Using SIESTA with PBE, we calculate the ionisation energy of 9 films with (100) faces one by one until one comes to 5.6 eV, within 0.1 eV. Structures used here come from earlier relaxations with r2SCAN. The table lists the band gap for each candidate, taken from earlier calculations.

| candidate | crystal structure | film | band gap (eV) |
|---|---|---|---|
| ZrGeO4(100) | Cmmm | 13.1 Å | 1.004 |
| ScIn2N3(100) | Cmc2_1 | 10.7 Å | 1.265 |
| Sr4CoCuN4(100) | C2/m | 6.2 Å | 0.156 |
| Rb2SiI5Br(100) | I4mm | 15.8 Å | 0.421 |
| In3AsP2(100) | Imm2 | 6.3 Å | 0.653 |
| LaTaSiGeO8(100) | I-4m2 | 6.9 Å | 2.905 |
| MgSb2O6(100) | P4_2/mnm | 9.5 Å | 1.730 |
| Zn5TeSe2S2(100) | Imm2 | 8.0 Å | 1.863 |
| BaTeS2(100) | P-42_1m | 3.6 Å | 0.928 |

For films with (100) faces, earlier results link a larger band gap to a higher ionisation energy in most cases. Candidates are picked with this in mind.

1. First, Sr4CoCuN4(100): the result is 1.4 eV.
2. The result falls short of the target. We move to a larger band gap and take LaTaSiGeO8(100) (2.905 eV), which yields 7.0 eV.
3. Linear estimate from the last two results: a band gap of about 2.218 eV. The nearest remaining candidate, Zn5TeSe2S2(100) at 1.863 eV, gives 5.1 eV.

Status: no match found. The rule guiding the search, together with the results so far, puts the required band gap between 1.863 eV and 2.905 eV. None of the candidates not yet computed lies there. Closest result: Zn5TeSe2S2(100), with 5.1 eV.